# Determination of the pressure at which MgHgS2 (P-4m2) attains a specified band gap

Calculations with PBE0@PBE, carried out in GPAW, were used to determine the pressure at which the band gap of MgHgS2 (P-4m2) equals 3.00 eV within 0.01 eV. Before the present calculations, each structure was relaxed with PBEsol. Calculations are available only at the following settings: 0, 1, 2 and 4 GPa.

Starting at 0 GPa, the value obtained is 2.81 eV.

A value that is too low at the outermost setting leaves only one direction open. This was the outcome of the first run, and the search continued with 2 GPa, which gave 2.91 eV.

A straight line through the last two runs reaches the target at about 3.8 GPa. The nearest available setting is 4 GPa, which gives 3.00 eV.

This is within the tolerance, and the search ends here.